For VPb2BiO6 (P4/mmm), the aim is a density of 9.352 g/cm³, within 0.040 g/cm³, by adjusting the pressure. Each run is calculated with PBEsol in the unnamed code. Runs could be performed at 0, 3, 6 and 12 GPa and at no other settings.

The search starts at 0 GPa, which gives 9.120 g/cm³. It is known that pressure raises the density. As the current value is too low, the next run uses 6 GPa and gives 9.540 g/cm³.

A straight line through the last two runs reaches the target at about 3.3 GPa. The nearest available setting, 3 GPa, gives 9.336 g/cm³. The result meets the target of 9.352 g/cm³ within the tolerance, so the search stops here.